# Finding a crystal with a wanted band gap among crystals that contain aluminium

This search goes through 11 crystals that contain aluminium looking for a band gap of 0.609 eV within 0.100 eV. The band gap of each candidate comes from a separate r2SCAN calculation in VASP 6.6.1. The structures used here were relaxed beforehand with PBE.

The table below lists the mean atomic mass of each candidate, which is already known.

| candidate | structure | mean atomic mass (u) |
|---|---|---|
| Al2CO | Ima2 | 20.49 |
| Al2GaB3As6 | Cm | 50.47 |
| Al5GaN6 | Cm | 24.06 |
| Al2Ga2BP5 | R3m | 35.91 |
| Al2Ir | P4/mmm | 82.06 |
| Al3In3WO12 | R3 | 42.17 |
| AlGa4P4N | Cm | 44.38 |
| Al3SbN2 | P3m1 | 38.45 |
| ZrAl | R-3m | 59.10 |
| Zr2Al3Sn3 | P-4m2 | 77.44 |
| YAl2In3N6 | Cm | 47.61 |

Previous results for crystals that contain aluminium show band gap mostly decreasing as mean atomic mass increases, so the candidates are chosen with that in mind. Our first calculation is for Al2Ir, with a result of 0.000 eV. We need to go up, so we try Zr2Al3Sn3, whose mean atomic mass of 77.44 u is lower. The calculation gives 0.000 eV. The result is below the target. Next is ZrAl, whose mean atomic mass is lower at 59.10 u, and it comes out at 0.000 eV. Below target. Going to a lower mean atomic mass, we calculate Al2GaB3As6 (50.47 u) and get 0.562 eV. Since the value is within the tolerance, this is the crystal the search was meant to find.